### AlAs (zinc blende): choice of strain along [110] under uniaxial stress for a target transverse strain

This entry looks for the strain along [110] under uniaxial stress at which AlAs (zinc blende) has a transverse strain of -0.36 %, within 0.08 %. The runs use PBEsol in VASP. Only -3, -1.5, +1.5 and +3 % can be used as settings.

At -1.5 %, the first result is 0.38 %.

So far the result is too high. Since a crystal that is stretched in one direction usually shrinks across it, the search moves to +1.5 %. The value there is -0.39 %. The result meets the target within the tolerance. No further runs are needed.